Target density of SiC (wurtzite) and the strain along [0001] under uniaxial stress that yields it

We search for the strain along [0001] under uniaxial stress at which the density of SiC (wurtzite) reaches 3.20 g/cm³ within 0.01 g/cm³, using PW91 calculations in SIESTA 5.4.2. The available settings are limited to -3, -1.5, 0, +1.5 and +3 %.

The first run, at −1.5 %, gives 3.17 g/cm³. So far the result is too low. From physics, stretching a crystal usually lowers its density. This points to −3 %, and the run gives 3.21 g/cm³. The search therefore ends after two runs, since the result falls within the tolerance.